We want to find the biaxial strain in the (010) plane at which BaSrTi2O6 (Cm) has a density of 5.720 g/cm³, allowing 0.010 g/cm³ either way. Each run is a calculation with PBEsol in VASP 6.6.1. Runs are available at -1.6, -0.8, 0, +0.8 and +1.6 % and at no other settings.

We start at 0 % and get 5.615 g/cm³. The value so far is too low. We know that stretching a crystal usually lowers its density, so the next setting to try is -0.8 %. It gives 5.681 g/cm³. Drawing a straight line through the last two results, we expect the target near -1.27 %. We run at -1.6 %, the closest setting we can use, and get 5.748 g/cm³. None of the available settings gives a result within the tolerance. The target of 5.720 g/cm³ falls between the results for -1.6 % and -0.8 %, which are neighbours. The closest is -1.6 %, with 5.748 g/cm³. Linear interpolation between the two results suggests the target would be met at about -1.27 %.